The question considered here is the biaxial strain in the (110) plane at which AlAs (zinc blende) attains a band gap of 1.34 eV, with a tolerance of 0.08 eV. Calculations with HSE06@PBE, carried out in GPAW, are used to answer it. Prior to these calculations, the structures had been relaxed with PBEsol. Calculations are available only at -4.5, -3, -1.5 and 0 %.

Starting at 0 %, the calculation gives 2.10 eV. A value that is too high at the very edge of the range leaves only one direction open. Accordingly, -1.5 % is tried next, with a result of 1.89 eV. A straight line through the last two runs reaches the target at about -5.4 %. The nearest available setting lies at -4.5 %, where the result is 1.20 eV. The target lies between the results at -4.5 % and -1.5 %, so the next run is made at -3 %, between the two. It gives 1.59 eV. The target of 1.34 eV lies between the results for -4.5 % and -3 %, which are neighbouring settings, but neither result is within the tolerance. The closer of the two is -4.5 %, with 1.20 eV. Linear interpolation between the two results reaches the target at about -4.0 %.